### Tuning the band gap of ZnSnBr6 (single layer) through the share of Br replaced by I

At which share of Br replaced by I does the band gap of ZnSnBr6 (single layer) reach 1.18 eV, within 0.06 eV? We answer this with a series of PBEsol calculations in VASP. Because the runs could be performed only at 0, 33.3, 66.7, 83.3 and 100 %, the search for the wanted value is restricted to these settings.

The first run, at 83.3 %, gives 0.95 eV. Since the value is too low and one point gives no direction, we try 100 % next, which yields 0.91 eV. The last step went the wrong way, so the next run is at 66.7 %, on the other side. It gives 1.20 eV. The result falls within the tolerance, which ends the search after three runs. Interpolated between the calculated settings, the point giving exactly 1.18 eV lies at about 68.0 %.